**Reaching a wanted heat capacity at 300 K in Li2S (antifluorite) by adjusting the pressure**

Our aim is to find the pressure at which Li2S (antifluorite) has a heat capacity at 300 K of 17.9 J/(K·mol of atoms), within 0.2 J/(K·mol of atoms). To this end we carry out a series of PBE calculations in VASP 6.6.1. We should keep in mind that runs are possible only at 0, 5, 10, 15 and 20 GPa.

The first run, at 0 GPa, gives 21.6 J/(K·mol of atoms). A value that is too high at an end of the range tells us which way to go, since settings exist on one side only. The next step is 10 GPa, and this run gives 19.4 J/(K·mol of atoms).

By a linear estimate from the last two runs, the target should lie at about 16.8 GPa. The run at 15 GPa, the nearest setting available, gives 18.6 J/(K·mol of atoms). If we draw a straight line through the last two results, it meets the target at roughly 19.4 GPa. We therefore run at 20 GPa, the closest setting available, and obtain 18.0 J/(K·mol of atoms). That falls within the tolerance, so no further runs are needed, and the search is complete after four runs.